The goal is the shear strain between [11-20] and [1-100] at which GaAlN2 (R3m) has a minimum direct gap of 4.58 eV, to within 0.01 eV. Each run uses PBE0@PBE in GPAW. The geometries come from an earlier relaxation with PBEsol. Only 0, +2.25, +4.5 and +6.75 % are open to calculation.

The first run, at +6.75 %, gives 4.37 eV. The result is too low, and the first run sat at the edge of the range. So only one direction is left. Running +2.25 % gives 4.59 eV. This meets the target, 4.58 eV, within the tolerance. The search took two runs. An interpolation between runs puts exactly 4.58 eV at about +2.45 %.